For Ga3AlAs4 (Amm2), runs with PET-OMat-S in UPET were used to locate the pressure that gives a minimum optical phonon frequency of 39.1 cm⁻¹ ± 0.9 cm⁻¹. The search is restricted to the computed settings, namely 0, 2, 4, 6 and 8 GPa.

At 0 GPa, the initial calculation yields 56.6 cm⁻¹. A value that is too high at the outermost setting leaves only one direction open. This was the outcome of the first run, and the search continued with 2 GPa, which gave 52.8 cm⁻¹. On a straight line through the last two results, the target lies at approximately 9.2 GPa. At 8 GPa, the closest available setting, the value is 39.3 cm⁻¹. The result is close enough to 39.1 cm⁻¹, so no further runs are needed. The search took three runs.